Finding the biaxial strain in the (001) plane that gives Sr2NbRuO6 (I4/m) a chosen in-plane stress

For Sr2NbRuO6 (I4/m), we look for the biaxial strain in the (001) plane that gives an in-plane stress of -3.6 GPa, to within 0.5 GPa. Each run is a PBEsol calculation in the unnamed code. The choice is restricted to -1.5, -0.75, +0.75 and +1.5 %, since these are the only settings at which a run can be made.

Our first calculation is made at +1.5 %. It gives 5.0 GPa. So far the value is too high. Physics gives a clear hint here: more stretching needs more tensile stress. Following that hint, we move to +0.75 % and obtain 2.5 GPa. A linear estimate from the last two runs puts the target near -1.08 %. The nearest setting we can use is -0.75 %, and it gives -2.6 GPa. Right direction, not far enough. At -1.5 %, one step further, the result is -5.2 GPa. No available setting meets the tolerance. The neighbours -1.5 % and -0.75 % bracket -3.6 GPa, yet both miss it by too much. The best we can offer is -0.75 %, which gives -2.6 GPa. Interpolating linearly between them puts the target at roughly -1.04 %.